### Looking for the right ionisation energy among films with (110) faces

The task is to find, among 11 films with (110) faces, a crystal whose ionisation energy is 7.4 eV within 0.1 eV. We use r2SCAN in VASP 6.6.1 and calculate one candidate after the other. We start from the band gap of each candidate, which earlier calculations provide. The values are collected below.

```
candidate     crystal structure              film  band gap (eV)
Mg3BN3(110)              P4/mmm             8.7 Å            0.9
ZnCdO2(110)              P4/mmm             9.0 Å            0.3
Cs2SiF6(110)              Fm-3m             9.4 Å            7.4
ZrTiO4(110)                C2/m             7.4 Å            3.7
ZnO(110)            zinc blende             8.1 Å            1.6
Zn2CdS3(110)             Cmc2_1            11.7 Å            2.6
C(110)                  diamond  18.9 Å, H-capped            2.4
HgSe(110)           zinc blende             8.7 Å            0.8
CaSe(110)             rock salt            12.5 Å            2.3
GaCuSe2(110)              I-42d             3.9 Å            2.3
InN(110)            zinc blende            12.5 Å            0.5
```

To choose the next candidate, we use a trend seen in earlier results for films with (110) faces: those with a larger band gap mostly have a higher ionisation energy.

We start with Zn2CdS3(110). Its ionisation energy is 6.3 eV. Since we are below the target, we move to a larger band gap and try ZrTiO4(110), with a band gap of 3.7 eV. This gives 7.4 eV. This lies within the tolerance of the target, so we have found our crystal.